Selecting from crystals of space group Cm for a required minimum direct gap

The aim is to find which of 10 crystals of space group Cm has a minimum direct gap of 0.243 eV to within 0.060 eV. Candidates are taken one at a time and calculated with PBE in VASP 6.6.1. The candidates and their mean nearest-neighbour distance, as known from earlier calculations, are these:

<table>
<tr><th>candidate</th><th>mean nearest-neighbour distance (Å)</th></tr>
<tr><td>Al3Ga4InN8</td><td>1.9423</td></tr>
<tr><td>ScAl3O6</td><td>1.8775</td></tr>
<tr><td>Li2P2Te3S3</td><td>2.3554</td></tr>
<tr><td>In2B3P2N3</td><td>1.7652</td></tr>
<tr><td>Ca4LiGaAs4</td><td>2.6875</td></tr>
<tr><td>In8AsP7</td><td>2.5842</td></tr>
<tr><td>Si5Ge3</td><td>2.3974</td></tr>
<tr><td>Al3Ga2Sb3As2</td><td>2.5643</td></tr>
<tr><td>Ge2SnTe2Se</td><td>2.8217</td></tr>
<tr><td>Ga2B3P2N3</td><td>1.7303</td></tr>
</table>

In crystals of space group Cm, as earlier results show, the minimum direct gap mostly decreases as the mean nearest-neighbour distance becomes larger. This served as our guide in the search.

First we calculate Li2P2Te3S3 and obtain 1.300 eV.

To bring the value down, we take Ca4LiGaAs4, which has a larger mean nearest-neighbour distance (2.6875 Å). This gives 0.231 eV.

This is within the tolerance of the target value, so this crystal is the one we wanted and no further candidates need to be checked.